### Search among crystals that contain hafnium for a given formation energy

This search looked for a crystal among 11 crystals that contain hafnium whose formation energy came to −2.58 eV/atom within 0.10 eV/atom, calculating each candidate in turn with PBE in Quantum ESPRESSO 7.5. The mean nearest-neighbour distance of each candidate was known from earlier calculations and is listed in the table below.

```
candidate           mean nearest-neighbour distance (Å)
Ba2HfO4 (I4/mmm)                                   2.26
ZrHfNb2N4 (Pmmm)                                   2.23
ZrHfO4 (I4_1/a)                                    2.07
HfTi3MoN5 (R3m)                                    2.15
HfTiAlCuO6 (R3)                                    1.93
Hf4Cr2CN (P-3m1)                                   2.42
HfSiGe (Fdd2)                                      2.69
Hf2InAuO6 (P4/mmm)                                 2.19
Hf4WN5 (I4/mmm)                                    2.22
Hf4NbN5 (I4/mmm)                                   2.24
Hf2Ta3WC6 (Cm)                                     2.23
```

Since earlier results for crystals that contain hafnium had mostly paired a larger mean nearest-neighbour distance with a higher formation energy, this relation was used to pick the next candidate. The first candidate was Hf4Cr2CN, with a formation energy of −0.43 eV/atom. The result exceeded the target, and HfTiAlCuO6, whose mean nearest-neighbour distance was 1.93 Å, was chosen for its smaller mean nearest-neighbour distance. It gave −2.62 eV/atom. With this result, the crystal that had been sought was found after two runs.